### Finding the biaxial strain in the (100) plane that gives Pt4SiGe3 (Pm) a chosen volume per atom

PET-MAD-S 1.6 calculations in UPET 0.3.1 are used to find the biaxial strain in the (100) plane at which the volume per atom of Pt4SiGe3 (Pm) equals 16.071 Å³ to within 0.010 Å³. Runs are available at -1, -0.5, 0, +0.5 and +1 % and at no other settings.

Starting at -1 %, we get a result of 16.007 Å³. The value obtained so far is too low. Since stretching a crystal usually gives it more volume, the next run uses 0 %, which gives 16.126 Å³. From the last two results, a linear estimate places the target at roughly -0.46 %. The run at -0.5 %, the nearest available setting, yields 16.069 Å³. With this result inside the tolerance, we stop after three runs.